The target was a strain normal to the plane of 0.44 % for TiMoN2 (P6_3/mmc), with a tolerance of 0.09 %, and the setting to find was the biaxial strain in the (0001) plane. All runs used PET-OMAD-S in UPET. The calculations could only be run at -2, -1, +1 and +2 %.

The starting point was −2 %, and the run there gave 0.82 %. Since a crystal that is stretched in a plane usually gets thinner across it and the current value was too high, the next run went to −1 %. That run gave 0.41 %. With that run inside the tolerance, the search was complete after two runs. Between the runs, an interpolation put the exact value of 0.44 % at around −1.07 %.